At what biaxial strain in the (100) plane does the minimum direct gap of GaInCuAgSe4 (I-4) come to 0.97 eV, within a tolerance of 0.01 eV? Calculations with HSE06 in VASP are used to find out. For this question the available runs cover 0, +1, +2 and +3 % only.

Starting at 0 %, the calculation gives 1.07 eV. Too high at the extreme setting, so the next run moves inward. At +1 % the result is 1.06 eV.

That moved toward the target without reaching it. Going further, to +3 %, gives 0.97 eV. The result lies within the allowed deviation from the target, so the search ends after three runs.

The table that follows lists each of these runs in turn, in the order they were made.

| strain (%) | minimum direct gap (eV) |
|---|---|
| 0 | 1.07 |
| 1 | 1.06 |
| 3 | 0.97 |